The biaxial strain in the (001) plane at which the volume per atom of Si (diamond) reaches 20.06 Å³, within 0.04 Å³, is sought here by calculations with LDA in GPAW 26.7.0. The settings considered here are restricted to -1.2, 0, +1.2 and +2.4 %.

The first run, at +2.4 %, yields 20.31 Å³. It is known that stretching a crystal usually gives it more volume. With the current value too high, the calculation was therefore repeated at +1.2 %, which yielded 20.03 Å³. With this value, the target of 20.06 Å³ is met within the tolerance, so the search was ended after two runs.